Finding a crystal with a given elastic constant C44 among crystals of space group I-4m2

We searched 8 crystals of space group I-4m2 for one with an elastic constant C44 of 54 GPa, within 2 GPa, computing the elastic constant C44 of each candidate in turn with PBE in VASP.

For each candidate the volume per atom is already known from earlier calculations:

| candidate | volume per atom (Å³) |
|---|---|
| LuNbSi2O8 | 11.0 |
| Zr2TiSiO8 | 11.9 |
| AlGa2N3 | 11.4 |
| ZrHfTiSiO8 | 11.8 |
| CdHg4S5 | 26.8 |
| Al2Ga3Sb2As3 | 26.2 |
| TiSi2C3 | 11.4 |
| YNbSi2O8 | 11.3 |

Earlier results for crystals of space group I-4m2 show that those with a larger volume per atom mostly have a lower elastic constant C44, which guides the choice among these candidates.

A first calculation for TiSi2C3 yields an elastic constant C44 of 73 GPa.

This is too high, so we turned to a crystal with a larger volume per atom: Zr2TiSiO8, whose volume per atom is 11.9 Å³, gives 53 GPa.

The target, 54 GPa, is thus matched within the tolerance, and the search ends with this crystal after two runs.